### Matching a desired band gap within a set of crystals of three elements

Which of 14 crystals of three elements has a band gap of 3.092 eV, within 0.100 eV? We answer this by calculating candidates one by one with HSE06+D3(BJ) in the unnamed code. The crystal structures had been relaxed beforehand with PBE.

For each candidate, the mean atomic mass is known in advance, as listed here.

```
candidate   structure  mean atomic mass (u)
BaHfS3       P6_3/mmc                  82.4
TiTaN2           Imm2                  64.2
ZnCdSe2           R3m                  83.9
GaCuSe2         I-42d                  72.8
ScTaO4           C2/c                  48.3
TiTaN2          P-6m2                  64.2
ScInN2           R-3m                  46.9
Al2Ga3P5          R3m                  41.8
In6BiSb         P-6m2                 127.5
Rb2SnO2    P2_12_12_1                  64.3
AlCuO2       P6_3/mmc                  30.6
BaZrS3       P6_3/mmc                  64.9
Hf3TiS8          Pmm2                  70.0
ScAlN2           R-3m                  25.0
```

For crystals of three elements, a higher mean atomic mass mostly goes with a smaller band gap, as earlier results show. We use this to choose among the candidates.

For ZnCdSe2, the first candidate, the result is 1.603 eV. That falls short, so a crystal with a lower mean atomic mass is next. For TiTaN2 (Imm2), with a mean atomic mass of 64.2 u, we find 0.000 eV. Here the rule of thumb fails: TiTaN2 (Imm2) lies further from the target, which shows that the mean atomic mass is not the only factor. Since the result is too low, we move to AlCuO2, whose mean atomic mass of 30.6 u is lower. Its result is 3.332 eV. Being above the target, this points to a higher mean atomic mass, so we try ScInN2 at 46.9 u. It yields 3.040 eV. The result for ScInN2, 3.040 eV, is within the tolerance, so the search ends here after four runs.